Searching among crystals of space group P3m1 that contain arsenic for a prescribed transverse speed of sound

Which of 8 crystals of space group P3m1 that contain arsenic has a transverse speed of sound of 2.40 km/s, within 0.05 km/s? We calculate the transverse speed of sound one candidate at a time with PET-MAD-S 1.6 in UPET. Earlier calculations give the mean nearest-neighbour distance of each candidate:

<table>
<tr><th>candidate</th><th>mean nearest-neighbour distance (Å)</th></tr>
<tr><td>In3SbAsP</td><td>2.6280</td></tr>
<tr><td>Al6SbAs3N2</td><td>2.1898</td></tr>
<tr><td>AlB5As2P4</td><td>1.9688</td></tr>
<tr><td>Ga5InSb4As2</td><td>2.5704</td></tr>
<tr><td>Ga8Sb3As2P3</td><td>2.4510</td></tr>
<tr><td>Al3Ga3Sb5As</td><td>2.6090</td></tr>
<tr><td>AlGa7Sb4As4</td><td>2.5126</td></tr>
<tr><td>Nb4As3C</td><td>2.5053</td></tr>
</table>

Prior data on crystals of space group P3m1 that contain arsenic link a larger mean nearest-neighbour distance with a lower transverse speed of sound in most cases. This relation directs the search. We start with In3SbAsP, which gives 2.12 km/s. To raise the result, the search moves to a smaller mean nearest-neighbour distance with Ga5InSb4As2 (2.5704 Å), which gives 2.37 km/s. This crystal meets the target of 2.40 km/s within the tolerance, so the search stops here.